**Tuning the mean nearest-neighbour distance of Zn4TeSe2S (P3m1) through the biaxial strain in the (0001) plane**

The mean nearest-neighbour distance of Zn4TeSe2S (P3m1) should come to 2.4545 Å, within 0.0008 Å. The question is which biaxial strain in the (0001) plane achieves this, and Stillinger-Weber calculations in LAMMPS 22 Jul 2025 settle it. Runs were possible at a fixed set of values, namely 0, +0.8, +1.6 and +2.4 %.

The first run, at 0 %, gives 2.4492 Å.

So far the value is too low. Physics tells us that stretching a crystal usually moves its atoms apart. That points the search toward +1.6 %. The run there gives 2.4566 Å.

Drawing a straight line through the last two results points to about +1.15 %. The closest setting we can use is +0.8 %. It gives 2.4527 Å.

The two neighbouring settings +0.8 % and +1.6 % enclose the target of 2.4545 Å. Yet neither result lands within the tolerance. There is no setting in between to try. The best available is +0.8 %, at 2.4527 Å. A linear estimate places the target near +1.17 %.

The table that follows sums up the runs, from first to last.

```json
[
  {"strain (%)": 0, "mean nearest-neighbour distance (Å)": 2.4492},
  {"strain (%)": 1.6, "mean nearest-neighbour distance (Å)": 2.4566},
  {"strain (%)": 0.8, "mean nearest-neighbour distance (Å)": 2.4527}
]
```